### Which of the crystals of space group R3 that contain germanium has the wanted shear modulus

There are 11 crystals of space group R3 that contain germanium to choose from. We want one with a shear modulus of 67.9 GPa, give or take 2.0 GPa. We calculate one candidate at a time with SevenNet-l3i5+D3(BJ) in SevenNet. The following table gives the volume per atom of every candidate, taken from earlier calculations.

| candidate | volume per atom (Å³) |
|---|---|
| CdGeCl6 | 25.105 |
| Zn2GeSnO6 | 10.649 |
| Cu2GeSnO6 | 10.466 |
| ZnCdGe2O6 | 10.260 |
| MgCdGe2O6 | 10.696 |
| Cd2GeSnO6 | 11.629 |
| Co4SiGe3 | 11.658 |
| Mg2TiGeO6 | 10.098 |
| Mg4Ti2SiGeO12 | 9.836 |
| HfZn2GeO6 | 10.671 |
| Mg2GeSnO6 | 10.519 |

For crystals of space group R3 that contain germanium, earlier results show that the volume per atom and the shear modulus mostly move in opposite ways. So a larger volume per atom points to a lower shear modulus. I chose candidates with this in mind. First we calculate HfZn2GeO6. It gives 84.7 GPa. That value is too high. We move to a larger volume per atom and take Co4SiGe3, whose volume per atom is 11.658 Å³. The result is 68.5 GPa. This is within the tolerance of the target. So this is the crystal we were looking for.